This search determines which of 11 crystals of three elements reaches a longitudinal speed of sound of 7.9 km/s within 0.2 km/s. The longitudinal speed of sound is obtained with PET-MAD-S 1.6 in UPET 0.3.1, for one candidate per run. Candidates and their known mean atomic mass:

| candidate | mean atomic mass (u) |
|---|---|
| TiWO5 (Pmn2_1) | 45 |
| HfZnF6 (R-3) | 45 |
| Zr4HfN5 (R-3m) | 61 |
| BaSO4 (Cmcm) | 39 |
| ScTiIr4 (F-43m) | 144 |
| Si5Ge2C3 (P3m1) | 32 |
| Si4SnC5 (I-4) | 29 |
| Si3Ge4Pb (Cm) | 73 |
| Sc3InN4 (I4/mmm) | 38 |
| Al5Sb2As3 (Cm) | 60 |
| CaGa2Sb2 (R-3m) | 85 |

For crystals of three elements, earlier results indicate that mean atomic mass and longitudinal speed of sound mostly move in opposite directions: a higher mean atomic mass goes with a lower longitudinal speed of sound. This relation is used to select candidates. Candidate 1: BaSO4. Calculated longitudinal speed of sound: 4.3 km/s. Since the value falls short of the target, the search moves to a lower mean atomic mass. Si4SnC5, at 29 u, gives 9.8 km/s. Assuming a linear relation between the last two points gives 32 u. The remaining candidate closest to this in mean atomic mass is Si5Ge2C3 (32 u). Its value is 7.8 km/s. The value lies within the tolerance around the target of 7.9 km/s, so this crystal is the one sought.